Which of 11 crystals that contain tantalum has a formation energy of -1.4524 eV/atom, within a tolerance of 0.1000 eV/atom? To answer this, the formation energy is computed for each candidate in turn with PBEsol in VASP 6.6.1. The candidates and their known values of the mean atomic mass are presented in the following table.

```
candidate           mean atomic mass (u)
ZrTaSi2 (R-3m)                     82.09
TiTaNb2O8 (Pm)                     45.22
Na3TaNb2O9 (Amm2)                  38.65
TaNbAl10 (R-3)                     45.31
TaWC2 (P-6)                        97.20
TaCrN2 (P-6m2)                     65.24
ZrTa3Si8 (Cm)                      71.56
TaW4N5 (P-6m2)                     98.63
TaGeC2 (P6_3mc)                    69.40
Sr2TaAlO6 (P4/mmm)                 47.92
TiTaNbN3 (P3m1)                    60.62
```

Among crystals that contain tantalum, previous calculations indicate that a higher mean atomic mass generally accompanies a higher formation energy. The search is directed accordingly.

The search begins with ZrTaSi2, for which the calculation gives -0.4330 eV/atom.

This result is too high, so a crystal with a lower mean atomic mass is taken next: TaCrN2, whose mean atomic mass is 65.24 u. It gives -0.8770 eV/atom.

According to a straight line through the two most recent results, the target corresponds to a mean atomic mass of about 43.40 u. The candidate closest to this value is TiTaNb2O8, with 45.22 u, and it produces -2.7967 eV/atom.

A straight line through the last two results places the target at a mean atomic mass of about 59.24 u. Among the remaining candidates, TiTaNbN3 comes nearest, with 60.62 u, and gives -1.4320 eV/atom.

The value lies within the tolerance of the target, and the crystal sought has been identified after four runs.